Selecting among crystals of space group C2/m by maximum zone-centre phonon frequency without LO shift

The search covers 14 crystals of space group C2/m, looking for a maximum zone-centre phonon frequency without LO shift of 631 cm⁻¹ with a tolerance of 20 cm⁻¹. Each candidate is calculated separately with PET-OMat-S+D3(BJ) in UPET.

Values of the bulk modulus, known from earlier calculations, are given for each candidate in the table below.

\begin{tabular}{lr}
\hline
candidate & bulk modulus (GPa) \\
\hline
GaAuBr4 & 14 \\
Sb4Te3Se3 & 39 \\
CaCdI4 & 14 \\
CdHgCl4 & 21 \\
CaCdCl4 & 19 \\
Cd2HgCl6 & 21 \\
Ag2BiPS4 & 73 \\
YSc2N3 & 186 \\
HfSn2S6 & 39 \\
YAlInN3 & 183 \\
CaCdBr4 & 17 \\
ScAlInN3 & 208 \\
Y6ScGaN8 & 166 \\
Sc4InN5 & 199 \\
\hline
\end{tabular}

Among crystals of space group C2/m, a higher bulk modulus mostly goes with a higher maximum zone-centre phonon frequency without LO shift, according to earlier results. The search uses this trend to pick the next candidate. The search opens with Y6ScGaN8, at 587 cm⁻¹. A value that is too low calls for a higher bulk modulus, so YSc2N3, whose bulk modulus is 186 GPa, is calculated next, giving 637 cm⁻¹. The search therefore ends here, with this crystal as the one sought.